Adjusting the pressure to obtain a chosen volume per atom for MgTiO3 (P4mm)

The question addressed by these SCAN calculations in VASP is at which pressure the volume per atom of MgTiO3 (P4mm) equals 11.6 Å³, within a tolerance of 0.1 Å³. Runs can be performed at 0, 5, 10 and 15 GPa, and at no settings in between.

The search begins at 0 GPa, with a result of 12.3 Å³.

At this point the result is too high. It is known that pressure lowers the volume per atom. This points the search toward 10 GPa, where the value is 11.1 Å³.

A straight line through the last two runs reaches the target at about 5.8 GPa. The nearest available setting is 5 GPa, which gives 11.6 Å³.

That value is close enough to the target of 11.6 Å³, and no further runs are needed.

The table below lists all runs described above, in the order in which they were made.

```
pressure (GPa)  volume per atom (Å³)
0                               12.3
10                              11.1
5                               11.6
```